**LuPO4 (I4_1/amd): steering its lattice parameter c with the pressure**

Calculations with PBE in GPAW 26.7.0 are used to find the pressure at which the lattice parameter c of LuPO4 (I4_1/amd) comes to 5.9725 Å, within 0.0040 Å. The available runs cover 0, 3, 6 and 12 GPa and nothing in between.

A first run at 0 GPa returns 6.0118 Å. So far the result is too high, and pressure usually shortens the lattice parameters. That points the search toward 3 GPa, where the value becomes 5.9920 Å. A linear estimate from the last two results points to about 6.0 GPa. We run the nearest available setting, 6 GPa, and get 5.9716 Å. This lies close enough to the target to end the search.